This section searches 15 crystals that contain tin for a maximum zone-centre phonon frequency without LO shift of 132.16 cm⁻¹, with a tolerance of 30.00 cm⁻¹. The maximum zone-centre phonon frequency without LO shift is calculated for each candidate in turn, with SevenNet-0 in SevenNet 0.13.0. The mean atomic mass of each candidate is already known and is listed below:

\begin{tabular}{lrr}
\hline
candidate & structure & mean atomic mass (u) \\
\hline
NiCu2Sn & Amm2 & 76 \\
Sr3Hf2SnO9 & P-3m1 & 59 \\
SrTi2SnO6 & P4/mmm & 40 \\
HfSi2SnO8 & Immm & 40 \\
CuAg5Sn2 & Pm & 105 \\
LaNbSn2O6 & R-3 & 57 \\
Si4Ge3Sn3 & Imm2 & 69 \\
K2GeSnO4 & C2 & 42 \\
Fe2SnPbO6 & P4/mmm & 53 \\
Ni3Ag3Sn2 & Pmm2 & 92 \\
PdSnS2 & Imma & 72 \\
CaCu2Sn2 & I4/mmm & 81 \\
TaSnPb2O6 & P4/mmm & 81 \\
CdSnO3 & Cm & 56 \\
Si3Ge3SnC & Cm & 54 \\
\hline
\end{tabular}

The choice is guided by a trend seen in earlier results for crystals that contain tin: those with a higher mean atomic mass mostly show a lower maximum zone-centre phonon frequency without LO shift.

The calculation for Si4Ge3Sn3, the first candidate, gives 390.16 cm⁻¹.

That is too high, so a crystal with a higher mean atomic mass comes next: CaCu2Sn2, whose mean atomic mass is 81 u. It gives 166.70 cm⁻¹.

Too high, so Ni3Ag3Sn2 is tried next, with a higher mean atomic mass of 92 u. Its result is 215.12 cm⁻¹.

The result for Ni3Ag3Sn2 moved away from the target, against the rule of thumb, so the mean atomic mass is not all that counts. The search continues. Since the value is too high, the search turns to a higher mean atomic mass, choosing CuAg5Sn2 (105 u). It gives 147.16 cm⁻¹.

That matches the target of 132.16 cm⁻¹, and the search stops with this crystal.